**Searching crystals that contain sulfur for a chosen mean nearest-neighbour distance**

Which of 10 crystals that contain sulfur gives a mean nearest-neighbour distance of 2.503 Å? We accept results within 0.020 Å. Calculations use PBE+D3(BJ) in VASP 6.6.1, one candidate at a time.

Known values of mean atomic mass for the candidates:

<table>
<tr><th>candidate</th><th>structure</th><th>mean atomic mass (u)</th></tr>
<tr><td>ZrTaS4</td><td>P-3m1</td><td>66.74</td></tr>
<tr><td>Bi3SbS4Br4</td><td>Pm</td><td>99.71</td></tr>
<tr><td>InSb3S6</td><td>R3m</td><td>67.25</td></tr>
<tr><td>VSnSe3S</td><td>Cm</td><td>73.10</td></tr>
<tr><td>PSeS</td><td>C2/m</td><td>47.34</td></tr>
<tr><td>HfSn3Se5S3</td><td>Pm</td><td>85.47</td></tr>
<tr><td>SeS2</td><td>C2</td><td>47.70</td></tr>
<tr><td>TiNbW2Se4S4</td><td>P-6m2</td><td>79.38</td></tr>
<tr><td>ZrSeS</td><td>P2_1/m</td><td>67.42</td></tr>
<tr><td>Sn2Te2SeS</td><td>P3m1</td><td>100.61</td></tr>
</table>

For crystals that contain sulfur, earlier results link mean atomic mass and mean nearest-neighbour distance. A higher mean atomic mass usually means a larger mean nearest-neighbour distance. The choice follows that link. The first candidate is PSeS. Its mean nearest-neighbour distance comes out as 2.212 Å. Since the value is too low, we look for a higher mean atomic mass. VSnSe3S has 73.10 u. It gives 2.460 Å. A linear estimate from the last two points suggests a mean atomic mass near 77.57 u. The closest remaining crystal is TiNbW2Se4S4, at 79.38 u. The result is 2.491 Å. This crystal meets the target of 2.503 Å within the tolerance. We stop here, after three runs.